**Setting biaxial strain in the (001) plane to obtain a target minimum direct gap for ZrTiN2O (Cc)**

For ZrTiN2O (Cc), the biaxial strain in the (001) plane was sought at which the minimum direct gap equalled 1.879 eV to within 0.006 eV. The runs used LDA in CP2K 2026.2. The geometries had been relaxed with a different method, PBE, prior to these calculations. Only the settings -3, -2, -1 and 0 % were available for the runs.

The first run, at -2 %, gave 1.829 eV. The value was below the target. Since one run gave no direction, a second run followed at -1 %, giving 1.786 eV. A straight line through the last two runs reached the target at about -3.2 %. The nearest setting available was -3 %, which gave 1.875 eV. With the result within the tolerance around the target of 1.879 eV, the search was complete after three runs.

For reference, the runs described above are listed below in the order in which they were made.

| strain (%) | minimum direct gap (eV) |
|---|---|
| -2 | 1.829 |
| -1 | 1.786 |
| -3 | 1.875 |